Determination of the pressure that yields a prescribed minimum optical phonon frequency in GaAl3N4 (P-43m)

Calculations with r2SCAN in VASP are used to find the pressure for which GaAl3N4 (P-43m) attains a minimum optical phonon frequency of 259.1 cm⁻¹, to within 0.9 cm⁻¹. The settings considered here are restricted to 0, 5, 10 and 20 GPa.

At 0 GPa, a value of 247.1 cm⁻¹ is obtained. The first calculation used the setting at one end of the range and gave a value below the target. The search was accordingly restricted to the remaining side, where 5 GPa yielded 253.5 cm⁻¹. From a straight line through the two most recent results, the target is expected at about 9.4 GPa. The run is made at 10 GPa, the nearest available setting, and gives 259.1 cm⁻¹. This lies within the tolerance, and the search was concluded after three runs.